The search covers 12 crystals that contain tantalum. The goal is a formation energy within 0.020 eV/atom of -0.390 eV/atom, computed with PET-OMat-S in UPET for one candidate after another.

From earlier calculations, the candidates have the following mean nearest-neighbour distances:

```
candidate           mean nearest-neighbour distance (Å)
Ta2CoW (Heusler)                                  2.741
TaMoN (R3m)                                       2.161
Ta2Nb3C5 (C2/m)                                   2.229
ZrTaSi2 (P4/mmm)                                  2.625
Ta2N (R-3m)                                       2.190
Ti3TaSi3Ge (Pm)                                   2.513
TaV2 (cubic Laves)                                2.668
TaCoCuIr (Pmmm)                                   2.627
TiTaSi2 (Pmm2)                                    2.610
Hf6TaB7 (C2/m)                                    2.375
Ta3B2 (P4/mbm)                                    2.246
Ta5VC6 (C2/m)                                     2.203
```

Among crystals that contain tantalum, a larger mean nearest-neighbour distance has mostly gone with a higher formation energy in earlier results, and the search uses this.

The first candidate is Ta2N, with a formation energy of -0.764 eV/atom.

The last result is below the target, so ZrTaSi2 follows, whose mean nearest-neighbour distance of 2.625 Å is larger. It yields -0.379 eV/atom.

After two runs, ZrTaSi2 reaches -0.379 eV/atom, close enough to -0.390 eV/atom.